We searched for the biaxial strain in the (0001) plane that brought the strain normal to the plane of TaNbC2 (P-6m2) to -0.627 %, within 0.060 %, using PET-MAD-S 1.6 calculations in UPET. Only the settings -1.5, -0.75, +0.75 and +1.5 % were accessible to the calculations.

The first run, at -1.5 %, gave 0.580 %. So far the value had been too high. It is established that a crystal that is stretched in a plane usually gets thinner across it, so -0.75 % was chosen for the next run, and it gave 0.286 %.

A linear estimate from the last two runs put the target at about +1.58 %, so we ran at +1.5 %, the closest setting available. It gave -0.593 %. This met the requirement, and no further runs were made.